Using PBEsol in VASP, we look for the pressure at which ZrB2 (P6/mmm) has a volume per atom of 9.99 Å³, give or take 0.02 Å³. We can only run the calculation at 0, 2.5, 5, 7.5 and 10 GPa.

The first run, at 0 GPa, gives 10.09 Å³. The value so far is too high. Since pressure lowers the volume per atom, the next setting to try is 2.5 GPa, which gave 9.99 Å³. This is close enough to the target of 9.99 Å³, and the search ends after two runs.